## The minimum direct gap of crystals that contain phosphorus: a search for a given value

Calculations with HSE06 in VASP 6.6.1 were made, one candidate at a time, to find which of 11 crystals that contain phosphorus reached a minimum direct gap of 0.99 eV, within 0.08 eV. The structures used here had previously been relaxed with PBE.

The search made use of the mean atomic mass, known for every candidate, as listed in the following table.

| candidate | mean atomic mass (u) |
|---|---|
| In3AsP2 (I-4m2) | 80.2 |
| Sc2AsPO8 (I-4m2) | 27.0 |
| FePCl (Pmn2_1) | 40.8 |
| Al4As3P (P-43m) | 45.5 |
| In5As2P3 (I-4m2) | 81.7 |
| Ga4AsP3 (Amm2) | 55.8 |
| B4P3N (P-43m) | 18.8 |
| Al2GaP3 (P3m1) | 36.1 |
| Al5As2P3 (I-4m2) | 37.8 |
| Al4As3P (P3m1) | 45.5 |
| Bi4PBrO4 (C2/m) | 101.1 |

In selecting candidates, I relied on the trend found earlier for crystals that contain phosphorus: those with a higher mean atomic mass mostly showed a smaller minimum direct gap.

The search began with Sc2AsPO8, which gave 5.78 eV.

Since the result was too high, the next candidate was chosen with a higher mean atomic mass. This was Bi4PBrO4 (101.1 u), which gave 1.00 eV.

This crystal therefore matched the target of 0.99 eV, and the search was complete after two runs.